## Volume per atom of TiWO4 (Cmmm) as a function of strain along [001] under uniaxial stress

The aim is to find the strain along [001] under uniaxial stress at which the volume per atom of TiWO4 (Cmmm) equals 10.808 Å³ to within 0.004 Å³. Calculations were performed with PBEsol in VASP. The computed settings are restricted to -1, -0.5, 0, +0.5 and +1 %.

The first run, at -1 %, gives 10.723 Å³.

It is known that stretching a crystal usually gives it more volume. As the value so far is too low, the next run used 0 % and yielded 10.767 Å³.

A straight line through the last two runs reaches the target at about +0.93 %. The nearest available setting is +1 %, which gives 10.807 Å³.

This meets the target within the tolerance, so the search terminates.